At what share of Bi replaced by As does the lattice parameter a of AlInBi2 (P-4m2) come to 4.64 Å, give or take 0.02 Å? This search answers the question with PBE calculations run in SIESTA 5.4.2. Runs are available at 0, 12.5, 62.5, 87.5 and 100 % and at no other settings.

The first run, at 62.5 %, gives 4.40 Å. The result is lower than wanted. Which way to move is not yet known from one run, so the next calculation is at 0 %. It gives 4.70 Å. Drawing a straight line through the last two points puts the target near 13 %. We run the closest available setting, 12.5 %, and obtain 4.64 Å. This is within the tolerance, so the search is complete.